Which of 8 crystals that contain thallium has a density of 4.4 g/cm³, within 0.2 g/cm³? To find out, I calculated the density with PBEsol in VASP for one candidate after another. Here are the candidates with their mean atomic mass, which I had before the search.

| candidate | mean atomic mass (u) |
|---|---|
| TlSn (P4/mmm) | 162 |
| LiTlSe2 (P-4m2) | 92 |
| GaTl2As3 (I-4m2) | 117 |
| TlBiSe2 (R-3m) | 143 |
| Rb3Tl (Fm-3m) | 115 |
| TlSnCl3 (cubic perovskite) | 86 |
| SrTlI3 (cubic perovskite) | 135 |
| TlB3P4 (Cmmm) | 45 |

In my earlier results for crystals that contain thallium, those with a higher mean atomic mass mostly also have a higher density. I used this to guide the choice, but only within crystals that contain thallium.

The first candidate was Rb3Tl. Its density came out as 3.6 g/cm³. That is too low, so I moved to a crystal with a higher mean atomic mass: SrTlI3, at 135 u. It gave 4.5 g/cm³. With this result within the tolerance, the search is over after two runs, and this is the crystal I was after.